Which of 12 crystals of four elements has a bulk modulus of 157.9 GPa, within 6.0 GPa? To answer this, the bulk modulus was calculated for one candidate at a time with SCAN in VASP 6.6.1.

The formation energy of each candidate, known from earlier calculations, is listed in the following table.

| candidate | formation energy (eV/atom) |
|---|---|
| SrZrAl2O6 (P4/mmm) | -3.3318 |
| Al2InAsP2 (I-4m2) | -0.5512 |
| Al2BAsP2 (I-4m2) | -0.3404 |
| Ba2ZrSnO6 (P4/mmm) | -3.1074 |
| Ba2TiPbO6 (Fm-3m) | -2.7207 |
| MgZrAl2O6 (P4/mmm) | -3.0439 |
| Al3BiSbP (P3m1) | -0.1994 |
| Al2GaAsP2 (I-4m2) | -0.5938 |
| ZrAl2PbO6 (P4/mmm) | -2.8652 |
| Ba2ZrPbO6 (P4/mmm) | -2.8013 |
| CaZrAl2O6 (P4/mmm) | -3.3258 |
| SnPb3Te3Se (P4/mmm) | -0.3911 |

For crystals of four elements, earlier results indicate that the bulk modulus is mostly lower where the formation energy is higher. This relation was used to choose candidates.

First in line is MgZrAl2O6, yielding 221.3 GPa. The value lies above the target. The search therefore moves to Ba2TiPbO6, whose formation energy of -2.7207 eV/atom is higher, and obtains 156.6 GPa. Because this result lies within the tolerance, this crystal is the one sought, identified after two runs.